The effective electron mass across crystals of space group I-42m: looking for a given value

Among 13 crystals of space group I-42m, one with an effective electron mass of 0.88 mₑ is wanted. Results within 0.04 mₑ count as a match. The effective electron mass comes from PBE calculations in VASP, done for one candidate after another.

For each candidate, the band gap is already known from earlier work. The table shows these values.

| candidate | band gap (eV) |
|---|---|
| LaYAl2O6 | 3.68 |
| Al4As3P | 1.40 |
| ZnAl2Se4 | 1.96 |
| NaScSn2O6 | 1.56 |
| CaZrAl2O6 | 2.75 |
| K3PS4 | 2.56 |
| Hf3TiO8 | 3.35 |
| Li3PTe4 | 0.79 |
| Si7C | 0.38 |
| ScAlIn2N4 | 1.55 |
| BaCaHf2O6 | 4.08 |
| Zn4TeSe2S | 1.19 |
| KNbAg2S4 | 0.91 |

Among crystals of space group I-42m, a larger band gap mostly goes with a larger effective electron mass. This is known from earlier results. It helps us choose the next candidate.

1. The first crystal to be calculated is Si7C. It gives 0.29 mₑ.
2. The value lies below the target. A crystal with a larger band gap is therefore next. This is Zn4TeSe2S, at 1.19 eV. The result is 0.10 mₑ.
3. The result for Zn4TeSe2S is further from the target than before. The rule of thumb predicted the opposite. So the band gap does not explain everything. The search continues from here. Since the value is too low, the search moves to a larger band gap. The next candidate is K3PS4, with 2.56 eV. It gives 0.49 mₑ.
4. From the last two results, a straight line points to a band gap near 3.93 eV. Among those left, BaCaHf2O6 has the closest value, 4.08 eV. The calculation gives 0.90 mₑ.

The target of 0.88 mₑ is met within the tolerance. The search over crystals took four runs.